Question: which biaxial strain in the (100) plane brings the mean nearest-neighbour distance of Hf2S3O (P2_1) to 2.281 Å, within 0.001 Å? We use PET-MAD-S 1.6 calculations in UPET to find out. The available settings are -2.4, -1.6, -0.8 and 0 %. No other values can be used.

The search starts at 0 %, with a result of 2.285 Å.

With -1.6 % we get 2.277 Å. We chose this setting because the last value was too high and stretching a crystal usually moves its atoms apart.

We draw a straight line through the last two results. It meets the target at about -0.80 %. We run at -0.8 %, the closest setting we have, and get 2.281 Å.

The result is within the tolerance. The search is done.